Matching a prescribed band gap within crystals that contain copper

This section identifies which of 12 crystals that contain copper has a band gap of 2.4 eV, within 0.1 eV. The band gap is calculated for one candidate at a time with HSEsol in VASP. The geometries used here come from an earlier relaxation with HSE06. The following table gives the known mean atomic mass of every candidate.

```
candidate	structure	mean atomic mass (u)
AlGaCu2Te4	I-4	91.8
AlCuTe2	I-42d	86.4
GaCuTe2	I-42d	97.1
CuCSN	R3m	30.4
Cu2SiS3	Cmc2_1	41.9
GaInCu2S4	I-42m	55.0
Al2CuAuSe4	I-4	78.8
AlGaCu2Te4	Pc	91.8
Al2CuAgTe4	I-42m	92.0
BaCu2O2	I4_1/amd	59.3
ZnCdCu4Sn2S8	C2	57.9
CdCuAgSiTe4	I-4	102.8
```

Earlier calculations on crystals that contain copper indicate that mean atomic mass and band gap mostly move in opposite directions: a higher mean atomic mass usually accompanies a smaller band gap. The candidates are chosen accordingly.

GaInCu2S4 is taken first and gives 1.4 eV. The value lies below the target. The search therefore moves to CuCSN, with a lower mean atomic mass of 30.4 u, and obtains 3.4 eV. Joining the two latest results by a straight line gives a mean atomic mass of roughly 42.7 u for the target. Among those left, Cu2SiS3 (41.9 u) is nearest, and its result is 2.5 eV. With its result inside the tolerance, this crystal is the one sought, and no further candidates are examined.